Target: a density of 4.943 g/cm³ for CrCS (Pmn2_1), within 0.009 g/cm³. Setting varied: biaxial strain in the (001) plane. Method: LDA in CP2K 2026.2. Only the settings -0.8, 0, +0.8 and +1.6 % can be used here, so any value in between has to be judged from these runs.

The first run, at 0 %, gives 5.063 g/cm³.
At this point the result is too high. It is known that stretching a crystal usually lowers its density. Following that, the next run uses +1.6 %, and the value there is 4.948 g/cm³.
That result is close enough to the target, and the search ends.